This record follows a search for the biaxial strain in the (001) plane that brings the density of BiSb5Te9 (Cm) to 6.90 g/cm³, within 0.01 g/cm³. All runs used PBE+D3(BJ) in VASP. Calculations are available only at the following settings: -2.4, -1.2, 0, +1.2 and +2.4 %.

A first calculation at 0 % yields 6.84 g/cm³.

The value so far is too low. Since stretching a crystal usually lowers its density, the next run moves to -1.2 %, which gives 6.91 g/cm³.

The run at -1.2 % gives 6.91 g/cm³ and meets the target of 6.90 g/cm³. In total we needed two runs.